## Adjusting thickness of a film with (100) faces to reach a target surface energy in TaWN2 (Imm2)

For TaWN2 (Imm2), we look for the thickness of a film with (100) faces that gives a surface energy of 2.576 J/m² within 0.020 J/m². The surface energy is calculated with PBE, using Quantum ESPRESSO. Only the following settings can be used in a run: 4.4, 5.8, 7.3 and 8.8 Å.

At 7.3 Å, the first run gives 2.289 J/m².

The result is too low, and one point does not give a direction. A second run at 8.8 Å gives 2.214 J/m².

The last step went the wrong way. The next run is on the other side, at 5.8 Å. It gives 2.328 J/m².

The direction was right, but the step was too small. A run at 4.4 Å, further in the same direction, gives 2.569 J/m².

This lies within the tolerance around the target, and the search is complete after four runs.